Among 9 crystals of three elements, one is wanted with a band gap of 2.86 eV, give or take 0.10 eV. The band gap comes from PBEsol+D3(BJ) calculations in SIESTA, run for one candidate at a time. The mean atomic mass of each candidate is already known and listed below.

| candidate | structure | mean atomic mass (u) |
|---|---|---|
| Mg5ZnO6 | Cmmm | 23.6 |
| Cd2TeSe | P-4m2 | 107.8 |
| LiGaO2 | P4/mmm | 27.2 |
| GeSnO4 | Cmmm | 42.6 |
| MgGeO3 | R-3 | 29.0 |
| CaCd2P2 | P-3m1 | 65.4 |
| In5As2P3 | R3m | 81.7 |
| LaAlO3 | R-3c | 42.8 |
| Ga2TeSe | R3m | 86.5 |

In earlier results for crystals of three elements, the ones with a higher mean atomic mass mostly had a smaller band gap. This serves as a guide for the search.

First up is LiGaO2, with a result of 0.93 eV. The value falls short, so the search turns to Mg5ZnO6, whose mean atomic mass is lower at 23.6 u. Its result is 2.93 eV. The result falls within the tolerance, so this crystal is the answer and no more candidates need checking.